At which biaxial strain in the (11-20) plane does the band gap of ZnS (P6_3mc) reach 2.75 eV, within 0.01 eV? To answer this I ran calculations with r2SCAN+D4 in the unnamed plane-wave code. The calculations used crystal structures that had previously been relaxed with r2SCAN. Please keep in mind that the runs are restricted to -0.8, 0, +0.8 and +1.6 %.

A first run at +1.6 % gave a value of 2.53 eV. +0.8 % was tried next, because the first run, made at the end of the range of settings, gave a value that was too low and left candidates on one side only. It gave 2.63 eV. The last two runs, joined by a straight line, suggest about -0.16 %. At 0 %, the nearest setting available, the result was 2.72 eV. The direction was right, though the step was too small. A run further on, at -0.8 %, gave 2.75 eV. As this is within the tolerance, no further runs were needed. The search took four runs in total.